The task is to find, among 13 crystals of space group C2 that contain carbon, one with a density of 9.78 g/cm³, to within 0.30 g/cm³. Each candidate is calculated separately with PET-OMat-S in UPET. Before the search begins, the mean atomic mass is already available for every candidate, as shown below.

```
candidate   mean atomic mass (u)
TaNb2CN2                   67.80
NiPd5C2                    76.85
Ta3Nb3C2N4                 75.13
Ta3Nb3C5N                  74.64
MgZn3C4N8                  23.78
Hf2Nb4C5                   71.70
Fe5NiC2                    45.24
Si6GeC5                    25.10
Si2CO6                     18.24
Fe3Ni3C2                   45.95
GeSnPb6C4                 123.55
Ta3Nb3C4N2                 74.80
Hf2Nb4B2C3                 71.48
```

Earlier data on crystals of space group C2 that contain carbon show a tendency that helps here. Those with a higher mean atomic mass mostly also have a higher density, and the next candidate is chosen accordingly.

First calculated is Fe3Ni3C2, and the result is 7.72 g/cm³. Because this is too low, we try TaNb2CN2, which has a higher mean atomic mass (67.80 u), and obtain 10.02 g/cm³. This is close enough to 9.78 g/cm³, so this crystal is the answer to the search.